The question here is at which biaxial strain in the (0001) plane the minimum direct gap of BeTe (wurtzite) reaches 3.34 eV, within 0.02 eV, and calculations with HSEsol in VASP are used to answer it. The geometries on which these values rest were obtained earlier by relaxation with PBE. The calculations, however, can be carried out only at the settings -1.5, -0.75, 0, +0.75 and +1.5 %, and the answer must therefore be sought among these values.

We begin at 0 %, where the calculation gives 3.45 eV.

The result exceeds the target. With only one run it is not yet known which way the setting should change, so a second run follows at -1.5 %, and it yields 3.64 eV.

A straight line through the last two runs reaches the target at about +0.87 %. The nearest available setting is +0.75 %, which gives 3.35 eV.

This meets the target 3.34 eV within the tolerance, which concludes the search after three runs.